## Searching among crystals of three elements for a given mean nearest-neighbour distance

Our goal is a crystal with a mean nearest-neighbour distance of 2.06 Å, within 0.05 Å, among 12 crystals of three elements. With PET-OMat-S in UPET 0.3.1, we calculate one candidate at a time until we find one. The following table shows the known mean atomic mass of all candidates.

```
candidate,structure,mean atomic mass (u)
MnCo6O8,Fm-3m,35.8
ZrHfC2,P-6m2,73.4
Ta2CoRu,P4/mmm,130.5
HgPb2Se3,Immm,142.0
Al2NiCu,P2/m,44.1
Ga5Sb3As2,R3m,86.4
ScIn2N3,Cmc2_1,52.8
Ga2InN3,P6_3mc,49.4
BaCaPb4,Pnma,167.7
CoPd3Si4,Pm,61.3
Hf3TiO8,P-4m2,59.3
CsRbAu2,P4/mmm,153.1
```

We can guide the search with a trend seen in earlier results for crystals of three elements: where the mean atomic mass is higher, the mean nearest-neighbour distance is mostly larger as well. The calculation for Ta2CoRu, our first candidate, yields 2.69 Å. The result lies above the target. Following the rule of thumb, we pick a crystal whose mean atomic mass is lower, namely ZrHfC2 (73.4 u), and obtain 2.33 Å. Because the value is above the target, we look for a lower mean atomic mass and take ScIn2N3 (52.8 u). Its result is 2.14 Å. From the last two results, a linear estimate gives a mean atomic mass of roughly 44.1 u. Among the candidates left, Al2NiCu is nearest with 44.1 u. The result is 2.55 Å. The rule of thumb fails for Al2NiCu, whose result lies further from the target than before. The mean atomic mass alone does not settle the matter, and we carry on. Because the value is above the target, we look for a lower mean atomic mass and take MnCo6O8 (35.8 u). Its result is 2.05 Å. This matches the target of 2.06 Å, so the search stops after five runs.